### Screening crystals of 5 elements by effective electron mass

We search 13 crystals of 5 elements for an effective electron mass of 0.651 mₑ within 0.040 mₑ, calculating each candidate separately with PBE in GPAW. The crystal structures come from an earlier relaxation with PBEsol.

Earlier calculations give the minimum direct gap of each candidate, listed below.

| candidate | structure | minimum direct gap (eV) |
|---|---|---|
| CsLiTaNbO6 | R3m | 2.77 |
| LuY3Si6N8O6 | Cm | 3.46 |
| ScAlGaInO6 | Cm | 3.06 |
| AlGa4InAs2P4 | Cm | 1.30 |
| Y3CuTeSeS3 | P-6 | 1.71 |
| BaSrHfTiO6 | F-43m | 2.54 |
| LuScTaNbO8 | P2 | 3.73 |
| Zn6Cd2TeSeS6 | Pm | 0.66 |
| Mg3CdSiSnO8 | R3m | 1.96 |
| K4AgAuSbAs | Cm | 1.20 |
| CdHgSnSe2S2 | C2 | 0.88 |
| CsRbInAgF6 | F-43m | 1.86 |
| Zn3CdSiSnO8 | R3m | 1.16 |

In earlier results, crystals of 5 elements whose minimum direct gap is larger mostly show an effective electron mass that is larger. The choice of candidates relies on this.

AlGa4InAs2P4 comes first and gives an effective electron mass of 0.100 mₑ. To raise the value, the next candidate is Mg3CdSiSnO8, with a larger minimum direct gap of 1.96 eV. It gives 0.300 mₑ. From a straight line through the last two points, the target lies at a minimum direct gap near 3.12 eV. The nearest remaining crystal, ScAlGaInO6 at 3.06 eV, returns 0.344 mₑ. The result falls short of the target. We pick LuY3Si6N8O6, with a larger minimum direct gap of 3.46 eV, and obtain 0.629 mₑ. The result falls within the tolerance of the target, so this crystal is the one sought, found after four runs.